Calculations with PBE in VASP determine the biaxial strain in the (0001) plane at which the density of Ga2In2Sb3P (R3m) comes to 5.02 g/cm³, within 0.02 g/cm³. Calculations are available only at -1, 0, +1 and +2 %.

Starting at 0 % gives 5.14 g/cm³. The value so far is too high. Since stretching a crystal usually lowers its density, the next setting is +1 %, which gives 5.07 g/cm³. A straight line through the last two runs reaches the target at about +1.7 %. The nearest available setting, +2 %, gives 4.99 g/cm³. The search ends without a match. Settings +1 % and +2 % are neighbours whose results bracket 5.02 g/cm³, yet both fall outside the tolerance. Closest is +2 %, at 4.99 g/cm³, and a straight line between the two results meets the target near +1.6 %.